TiFe2BiO6 (R3): locating the pressure that yields a chosen density

The aim is to find the pressure that brings the density of TiFe2BiO6 (R3) to 6.511 g/cm³, within a tolerance of 0.040 g/cm³. The calculations are carried out with PET-OMat-S in UPET. No settings other than 0, 3, 6, 9 and 12 GPa could be computed in this series.

The first run, at 0 GPa, gave 6.348 g/cm³. Since the value so far is too low and pressure raises the density, the search continued with 3 GPa. This run gave 6.487 g/cm³. This result falls within the accepted tolerance around the target of 6.511 g/cm³. No further setting was tested.